Question: which of 14 crystals that contain niobium has a density of states near the Fermi level of 0.629 states/eV per atom, within 0.010 states/eV per atom? The density of states near the Fermi level is calculated with PBEsol in VASP 6.6.1, one candidate at a time.

From earlier calculations, the candidates have the following mean nearest-neighbour distances:

```
candidate	mean nearest-neighbour distance (Å)
Ta3NbC4 (P4/mmm)	2.21
Nb6CN2 (P312)	2.15
Nb2WMo2 (R-3m)	2.74
TiNbGe2 (R-3m)	2.57
HfNb3 (P2/m)	2.82
HfNbN2 (P4/mmm)	2.22
Hf2TiNbN4 (Pmmm)	2.18
NbWPC (Pmma)	2.24
NbMoB4 (Pmmm)	1.97
SrNbAl2O6 (R32)	1.95
Nb2W2C3 (I4/mmm)	2.13
NbV2N3 (P-6)	1.95
Ta2Nb2Si3Ge (Pm)	2.65
Na2NbCuO4 (P-6m2)	2.01
```

The choice uses a trend from earlier results for crystals that contain niobium: where the mean nearest-neighbour distance is larger, the density of states near the Fermi level is mostly higher.

Starting with Nb6CN2, the calculation gives 0.339 states/eV per atom. To raise the result, the next crystal has a larger mean nearest-neighbour distance: TiNbGe2, 2.57 Å, giving 0.630 states/eV per atom. This is the crystal sought, and the search stops here after two runs.